## On the thickness of a film with (010) faces required for a prescribed work function of TiSi (Pnma)

At which thickness of a film with (010) faces does the work function of TiSi (Pnma) come to 3.971 eV, within 0.010 eV? This is determined from PBEsol calculations carried out in VASP. Prior to these calculations, all structures were relaxed with PBE. Calculations can be carried out only at 3.6, 5.5, 7.3 and 9.1 Å.

The initial run is made at 3.6 Å and yields 4.342 eV. The search began at an extreme of the available settings. The value obtained there was too high, which leaves only settings on one side. Of these, 5.5 Å is taken next and gives 4.199 eV. Since the last step moved towards the target without reaching it, the setting is advanced further, to 7.3 Å, where the value is 4.011 eV. The last step was in the correct direction but too small. A further step to 9.1 Å yields 3.976 eV. The result is within the tolerance, so the search is complete after four runs.